For B3AsO6 (C2), the question is at which strain along [001] under uniaxial stress the band gap reaches 5.932 eV, within 0.010 eV. Calculations with HSE06@PBE in GPAW 26.7.0 answer it one run at a time. These calculations start from structures that had already been relaxed, using r2SCAN rather than the method applied here. The calculations can only be carried out at a fixed set of settings, namely 0, +1, +2 and +3 %.

At 0 %, the starting point, the result is 6.196 eV. The first run already used a setting at one end of the available range, and its result came out too high. That leaves only settings on one side to try, so the next run uses +1 %. It gives 6.119 eV. If the result changed in a straight line, the target would lie at about +3.4 %. The run at +3 %, the nearest available setting, gives 5.936 eV. That result lies within the tolerance, and the search ends here, after three runs.